The task is to find, among 14 sheets that contain tellurium, a crystal whose ionisation energy is 6.125 eV, within 0.070 eV. Each candidate is calculated in turn with HSE06 as implemented in VASP. The geometries were taken from a preceding relaxation with PBEsol.

The band gap of each candidate is known from earlier calculations and is listed in the following table.

| candidate | band gap (eV) |
|---|---|
| Sn4TeSe4S3 | 1.363 |
| CuTe2Cl | 1.894 |
| SnBi2Te4 | 1.099 |
| Sb2As2Te5S | 0.754 |
| CuTe2I | 1.825 |
| Bi6Te6Se2S | 1.456 |
| ZnBiSbTe4 | 0.757 |
| Pt3TeSe3S2 | 2.010 |
| WTeO | 0.907 |
| Ge4TeSe3 | 1.143 |
| Bi2Te2S | 1.547 |
| ScBiTe2Se | 1.306 |
| CuTe2Br | 1.892 |
| BiAsTe2Se | 0.924 |

Earlier results for sheets that contain tellurium show a tendency for the ionisation energy to be higher when the band gap is larger. This is used to guide the selection. We start with ZnBiSbTe4, which gives 4.994 eV. Because this is too low, the search moves to Bi6Te6Se2S, a crystal with a larger band gap of 1.456 eV. Its result is 5.854 eV. A straight line through the last two results puts the target at a band gap of about 1.676 eV. Of the crystals left, Bi2Te2S comes nearest, with 1.547 eV, and gives 5.902 eV. A linear estimate from the last two results places the target near a band gap of 1.970 eV. The closest remaining candidate is Pt3TeSe3S2 (2.010 eV), which yields 6.143 eV. With 6.143 eV, Pt3TeSe3S2 meets the target, so four runs were needed in total.